In this example we search 10 indium-doped crystals for one with a change in volume per atom of 1.375 %, within 0.100 %. Each candidate's change in volume per atom is calculated in turn with GFN1-xTB in tblite 0.8.0.

Earlier calculations give the distance to the site's neighbours for every candidate, as shown here.

\begin{tabular}{lrrr}
\hline
candidate & crystal structure & defect & mean distance to neighbours (Å) \\
\hline
Ge7Sn & P3m1 & In-doped, cell of 32 atoms & 2.669 \\
Si3Ge2 & R-3m & In-doped, cell of 30 atoms & 2.680 \\
Al2GaAs3 & Imm2 & In-doped, cell of 30 atoms & 2.669 \\
Al5GaAs6 & P3m1 & In-doped, cell of 48 atoms & 2.634 \\
GaAs & Pa-3 & In-doped, cell of 32 atoms & 2.692 \\
GeSn & Imm2 & In-doped, cell of 30 atoms & 2.699 \\
Al6As5P & P3m1 & In-doped, cell of 36 atoms & 2.659 \\
SiGe2C3 & Cm & In-doped, cell of 36 atoms & 2.302 \\
Si5SnC6 & P3m1 & In-doped, cell of 36 atoms & 2.223 \\
Ge6SnC & P3m1 & In-doped, cell of 32 atoms & 2.412 \\
\hline
\end{tabular}

Among indium-doped crystals, a larger distance to the site's neighbours has mostly gone with a smaller change in volume per atom in earlier results, and this helps us decide what to try next.

The first candidate is In-doped GeSn. Its change in volume per atom comes out as -2.316 %.

Too low. Following the rule of thumb, we move to a smaller distance to the site's neighbours and try In-doped SiGe2C3 (2.302 Å), which gives 0.564 %.

We are below the target, so we go to In-doped Si5SnC6, whose distance to the site's neighbours is smaller at 2.223 Å. This gives 1.480 %.

Here the search finishes, and it has not turned up the crystal we wanted. Based on our results and on the rule used to choose candidates, a distance to the site's neighbours between 2.223 Å and 2.302 Å would be expected, but none of the candidates still untried has one. Of everything we computed, In-doped Si5SnC6's value of 1.480 % was the closest.